Mean nearest-neighbour distance of LiZnSb (P6_3mc) as a function of strain along [010] under uniaxial stress

The strain along [010] under uniaxial stress is varied until the mean nearest-neighbour distance of LiZnSb (P6_3mc) equals 2.685 Å to within 0.002 Å. Each run is a calculation with LDA in VASP. Calculations are available only at the following settings: -2.4, -1.2, 0, +1.2 and +2.4 %.

An initial calculation at 0 % yields 2.676 Å. At this stage the result is too low. It is known that stretching a crystal usually moves its atoms apart. The search therefore moves to +1.2 %, where the calculated value is 2.680 Å. From the last two points, a linear estimate puts the target at roughly +2.7 %. Using +2.4 %, the nearest available setting, the calculation gives 2.684 Å. This result is within the tolerance, and the search ends after three runs.